Finding a target Young's modulus among crystals that contain chlorine

Here we search 9 crystals that contain chlorine for a Young's modulus of 25.95 GPa, allowing 1.00 GPa. The calculations use WC in SIESTA and treat one candidate at a time. For reference, we list the formation energy of each candidate. These values come from earlier calculations.

\begin{tabular}{lr}
\hline
candidate & formation energy (eV/atom) \\
\hline
NaAuCl2 (P4/mmm) & -1.01 \\
SrCaPCl (P4/mmm) & -1.73 \\
In2BrCl (R-3m) & -0.84 \\
KNa2Cl3 (Immm) & -2.02 \\
Cs2BrCl (Heusler) & -2.18 \\
Ba2BiSbCl2O4 (Amm2) & -2.18 \\
CsPbBr2Cl (P4/mmm) & -1.58 \\
Tl2BrCl (R-3m) & -1.04 \\
Na3BrCl2 (Immm) & -1.87 \\
\hline
\end{tabular}

Earlier results for crystals that contain chlorine show that those with a higher formation energy mostly have a lower Young's modulus. We use this to guide the choice of candidates.

The calculation for In2BrCl comes first and gives 16.43 GPa.

We are below the target, and a crystal with a lower formation energy comes next: NaAuCl2, at -1.01 eV/atom. Its result is 19.83 GPa.

Since the value is too low, the next candidate should have a lower formation energy. We take Tl2BrCl, with -1.04 eV/atom, which gives 21.94 GPa.

That lies below the target, so we look for a lower formation energy. The choice is CsPbBr2Cl, whose formation energy is -1.58 eV/atom, and the result is 25.28 GPa.

This is close enough to the target, so we have found the crystal in question.